Question: at which pressure does the volume per atom of ZrWO5 (Pmm2) reach 12.3 Å³, within 0.1 Å³? Answered by calculations with PET-MAD-S 1.6 in UPET. Restriction: the setting is limited to 0, 5, 10 and 20 GPa.

Run 1 (0 GPa): 13.3 Å³. It is known that pressure lowers the volume per atom. With the value too high, the search moves to 5 GPa, which gives 12.7 Å³. A straight line through the last two runs reaches the target at about 8.3 GPa. The nearest available setting is 10 GPa, which gives 12.3 Å³. This is close enough to the target, and the search ends here after three runs.

The following table gives every run above, in chronological order.

```
pressure (GPa),volume per atom (Å³)
0,13.3
5,12.7
10,12.3
```